This page records a search for the biaxial strain in the (001) plane at which the density of ZnSiAs2 (I-42d) comes to 4.66 g/cm³, with a tolerance of 0.01 g/cm³. All runs use PET-OMat-S in UPET. Any answer must be taken from the settings that can actually be run, which are -3, -2, -1 and 0 %.

A first calculation at 0 % yields 4.54 g/cm³. The value so far is too low. Since stretching a crystal usually lowers its density, the next run moves to -1 %, which gives 4.59 g/cm³.

Drawing a straight line through the last two results puts the target at roughly -2.4 %. We therefore run at -2 %, the closest setting available, and get 4.64 g/cm³. The result moved towards the target without reaching it, so -3 %, further along, is next. It yields 4.70 g/cm³. None of the available settings is within the tolerance. The target, 4.66 g/cm³, falls between the results for -3 % and -2 %, and these two are neighbours. Of the two, -2 % is closer, with 4.64 g/cm³. Drawing a straight line between the two results gives about -2.3 % for the target.